Selecting from films with (100) faces a crystal of given minimum direct gap

The question here is which of 11 films with (100) faces has a minimum direct gap of 1.854 eV, within 0.070 eV. The minimum direct gap is calculated with PBEsol in the unnamed code, for one candidate at a time. For each of the candidates, the mean nearest-neighbour distance has been determined in previous calculations. The values are as follows.

```
candidate,crystal structure,film,mean nearest-neighbour distance (Å)
Ag3AsS4(100),Pmn2_1,11.6 Å,2.29
Li2ScInO4(100),I-4m2,10.6 Å,2.10
Cd2SiSnP4(100),I-4,5.8 Å,2.35
Bi2Se3(100),Pnma,11.7 Å,2.77
Mg2ZnCdSe4(100),I-42m,11.8 Å,2.45
Ga5SbAs2P2(100),Imm2,4.0 Å,2.36
AlIn4As3P2(100),I-4m2,4.2 Å,2.48
SrTiO3(100),I4/mcm,8.2 Å,1.99
AlGaAg2As2I2(100),C2,9.2 Å,2.50
ZnO(100),P4_2/mnm,5.5 Å,1.86
Cu2SiS3(100),Cmc2_1,10.8 Å,2.15
```

Earlier results for films with (100) faces show that those with a larger mean nearest-neighbour distance mostly have a smaller minimum direct gap. This guides the choice among the candidates.

We begin with AlGaAg2As2I2(100), for which the calculation gives 0.850 eV.

As the last result is too low, we move to Cu2SiS3(100), whose mean nearest-neighbour distance is smaller at 2.15 Å, and obtain 1.825 eV.

That agrees with 1.854 eV within the tolerance, so this crystal is the one we were looking for.